What biaxial strain in the (001) plane brings the mean nearest-neighbour distance of SnC (zinc blende) to 2.1722 Å, within 0.0020 Å? This was settled by calculations with LDA, using CP2K 2026.2. Calculations are restricted to the settings -1.5, 0, +1.5 and +3 %, and no others can be run.

First, a run at 0 % was made, giving 2.1469 Å. It is known that stretching a crystal usually moves its atoms apart. With the current value too low, the search was therefore moved to +3 %, where 2.1721 Å was found. The tolerance is met by this value, so the search was concluded.